We seek, among 14 crystals that contain cadmium, a crystal with a maximum zone-centre phonon frequency without LO shift of 281.32 cm⁻¹. A deviation of 8.00 cm⁻¹ is accepted. Each candidate is calculated separately with PET-MAD-S 1.6, using UPET 0.3.1. Below, the candidates appear with their known mean atomic mass.

```
candidate      structure  mean atomic mass (u)
Cd5HgTeSe5            Cm                107.09
K2ZnCdSb2          P-6m2                 83.25
CdSnS2               R3m                 73.81
CdTe         zinc blende                120.00
Zn2CdHgS4           P3m1                 71.50
Cd2SeS              R-3m                 83.96
MgCd2HgSe4         I-42m                 95.70
Cs2CdPbI6          Fm-3m                134.68
Cd5Hg5Se8S2           Cm                113.04
Y3AlCdS7            P6_3                 52.54
Mg2TlCd            F-43m                 91.35
Zn3CdTe2Se2         P3m1                 90.21
Zn3Cd2Te4Se         Imm2                101.03
Mg2Cd2HgSe5         P3m1                 86.89
```

The choice is guided by a trend. For crystals that contain cadmium, those with a higher mean atomic mass mostly show a lower maximum zone-centre phonon frequency without LO shift.

The first candidate is Zn3CdTe2Se2. Its maximum zone-centre phonon frequency without LO shift comes out as 222.53 cm⁻¹. This is too low. The next candidate should have a lower mean atomic mass. We take CdSnS2, with a mean atomic mass of 73.81 u. It gives 276.67 cm⁻¹. With this result the target is met. The search ends here.